We want to find the pressure at which Mg2GeO4 (spinel) has a lattice parameter a of 8.2471 Å, give or take 0.0090 Å. To find it, we run optB88-vdW calculations in CP2K 2026.2. The available settings are limited to 0, 3, 6 and 9 GPa.

Our first try is at 9 GPa, which gives 8.2188 Å.

Our current value is too low, and pressure usually shortens the lattice parameters. The search therefore moves to 6 GPa, which gives 8.2625 Å.

The target of 8.2471 Å sits between the results for 6 GPa and 9 GPa, two neighbouring settings, but neither comes within the tolerance. The search therefore ends with no setting found. The closer result belongs to 6 GPa at 8.2625 Å, and a straight line between the two gives about 7.1 GPa as the point where the target would be met.